HfTiN (Cmmm): volume per atom against biaxial strain in the (001) plane

Exercise: at which biaxial strain in the (001) plane does the volume per atom of HfTiN (Cmmm) reach 13.8 Å³, within 0.1 Å³? We answer this with PBEsol calculations in Quantum ESPRESSO. Consider only -1.5, 0, +1.5 and +3 %, since runs at any other setting are not possible here.

The run at 0 % returns 13.5 Å³. The current result is too low. It is known that stretching a crystal usually gives it more volume. The search therefore moves to +1.5 %, which gives 13.8 Å³. The result is within the tolerance of the target value, so no further run is needed. The search took two runs.